This search looks for the biaxial strain in the (0001) plane at which Mo4Te7Se (P3m1) reaches a minimum direct gap of 0.86 eV, within 0.02 eV. I ran the calculations with LDA in PySCF 2.15.1. The crystal structures were relaxed beforehand with r2SCAN+rVV10. Calculations can be carried out at -3.6, -2.4, -1.2 and 0 % and at no other setting.

I started at 0 % and obtained 0.60 eV. Because the first result was too low at the extreme setting, only one side of the range is left to search. I took -2.4 % next and obtained 0.82 eV.

The value moved the right way, but not enough. The next run, at -3.6 %, gave 0.91 eV. I found no setting that gives 0.86 eV within the tolerance. The settings -3.6 % and -2.4 % are adjacent, and their results lie on either side of the target without reaching it. Of the two, -2.4 % comes closest with 0.82 eV. Interpolating linearly, the target would be reached at about -2.9 %.